The task is to find, among 10 crystals that contain bromine, one whose minimum direct gap is 4.73 eV within 0.10 eV. Calculations use r2SCAN in GPAW, one crystal at a time.

The formation energy of each candidate, known from earlier calculations:

| candidate | structure | formation energy (eV/atom) |
|---|---|---|
| Cs3InBr6 | Fm-3m | -1.75 |
| Y2MgP2Br2 | R3m | -1.55 |
| Sr4IBr7 | Cm | -2.47 |
| K2SeBr6 | Fm-3m | -1.14 |
| BaBr2 | Pnma | -2.66 |
| Na3BrCl2 | I4/mmm | -2.02 |
| Cd4CBr4 | I4/mmm | -0.29 |
| K3SiBr7 | P4/mbm | -1.49 |
| SrMgBr4 | P4/mmm | -1.96 |
| CsAlBr2Cl2 | R3m | -1.42 |

Guide for crystals that contain bromine, from earlier results: a higher formation energy mostly comes with a smaller minimum direct gap. For SrMgBr4, the first candidate, the result is 2.77 eV. To bring the value up, Sr4IBr7 follows, whose formation energy of -2.47 eV/atom is lower. Result: 4.67 eV. Target met: Sr4IBr7 gives 4.67 eV, after two runs.